The aim is to find the biaxial strain in the (001) plane at which ZnCdSeS (Pmm2) reaches a density of 4.967 g/cm³, to within 0.009 g/cm³. We use Stillinger-Weber calculations, run in LAMMPS 22 Jul 2025. Calculations are only available at the following settings: -1.6, -0.8, 0, +0.8 and +1.6 %.

The starting point is 0 %, with a result of 5.048 g/cm³. The value so far is too high. Since stretching a crystal usually lowers its density, the next setting to try is +0.8 %, which gave 5.006 g/cm³.

Drawing a straight line through the last two results puts the target at about +1.54 %. We run at +1.6 %, the closest setting available, and get 4.965 g/cm³. This meets the target of 4.967 g/cm³ within the tolerance, so no further runs are needed.